The task is to find the biaxial strain in the (001) plane at which Sn6Te2Se3S (C2/m) has a volume per atom of 27.976 Å³, within 0.060 Å³. The calculations use PBEsol in VASP. Results can be obtained at -2.4, -1.2, 0, +1.2 and +2.4 % only.

A first calculation at 0 % yields 27.452 Å³. So far the value is too low. It is known that stretching a crystal usually gives it more volume. This points to +1.2 % as the next setting. The result is 27.782 Å³. Joined by a straight line, the last two runs reach the target at about +1.9 %. So the next run is at +2.4 %, the nearest setting available. It gives 28.091 Å³. The target 27.976 Å³ is bracketed by two neighbouring settings, +1.2 % and +2.4 %. Both results lie outside the tolerance. So no setting is found. The closest is +2.4 %, which gives 28.091 Å³. Linear interpolation suggests about +2.0 %.